At which biaxial strain in the (0001) plane does the mean nearest-neighbour distance of ZnCdSe2 (P3m1) come to 2.515 Å, within 0.001 Å? I tried to answer this with PET-MAD-S 1.6 calculations in UPET. I could only run the calculations at -0.5, 0, +0.5 and +1 %, so the answer has to come from those settings.

My first run, at 0 %, gives 2.507 Å. So far the value was too low. It is well established that stretching a crystal usually moves its atoms apart, so the next setting to try was +0.5 %, and it gave 2.511 Å.

Fitting a straight line to the last two runs points to about +1.00 %. The nearest setting, +1 %, gives 2.515 Å. That meets the target: at +1 %, the value is 2.515 Å, after three runs in total.